Which pressure gives Cu3Pd3Sn2 (R-3m) the right volume per atom

We want to find the pressure at which Cu3Pd3Sn2 (R-3m) has a volume per atom of 15.15 Å³, give or take 0.07 Å³. To get there, we run PBE in VASP. We can only run it at 0, 4, 8 and 16 GPa, so those are the settings to pick from.

At 16 GPa, the result is 14.13 Å³.

The value so far is too low, and we know that pressure lowers the volume per atom. That points us to 4 GPa, which gives 15.11 Å³.

This result meets the target within the tolerance, and with two runs made, we're finished.